Band gap of SiC (R3m) as a function of shear strain between [11-20] and [1-100]

The aim was to find the shear strain between [11-20] and [1-100] at which the band gap of SiC (R3m) reached 2.67 eV, within 0.01 eV. This was answered with HSE06 calculations in VASP. These calculations used structures relaxed previously with r2SCAN. Only the settings 0, +0.75, +1.5 and +2.25 % were available for the runs.

At 0 %, the first run gave 2.88 eV.

After the first run at an extreme setting gave a value that was too high, the search was limited to settings on one side. The result for +0.75 % was 2.81 eV.

A straight line through the last two runs reached the target at about +2.25 %. The nearest setting available, +2.25 %, gave 2.67 eV.

The value lay within the tolerance, which ended the search.